At which biaxial strain in the (001) plane does the in-plane stress of SnO2 (rutile) reach 2.8 GPa, within 0.5 GPa? Calculations with PET-MAD-S 1.6 in UPET answer this. Calculations are available only at the following settings: -1.6, -0.8, +0.8 and +1.6 %.

Starting at +1.6 %, the run gives 4.7 GPa. The value so far is too high. Since more stretching needs more tensile stress, the next run moves to -0.8 %, which gives -2.6 GPa.

The linear estimate from the last two runs is about +0.98 %. We take +0.8 %, the nearest setting available, and obtain 2.5 GPa. With 2.5 GPa at +0.8 %, the target of 2.8 GPa is met. The search took three runs.